Adjusting biaxial strain in the (001) plane to reach a target band gap in Cs2IBrO6 (Cm)

This search finds the biaxial strain in the (001) plane that brings the band gap of Cs2IBrO6 (Cm) to 2.949 eV, with a tolerance of 0.010 eV. All runs were done with PBEsol in VASP. Only the settings -3, -2, -1 and 0 % can be used here, so any value in between has to be judged from these runs.

Starting at 0 %, we obtain 3.082 eV. Starting from an extreme setting, the first result was too high. Settings on that side are exhausted by definition, so we move inward to -1 %. The result there is 3.026 eV. From a linear estimate through the last two points, the target should be reached at roughly -2.4 %. Running at the nearest setting, -2 %, gives 2.948 eV. That meets the target within the tolerance, which ends the search after three runs.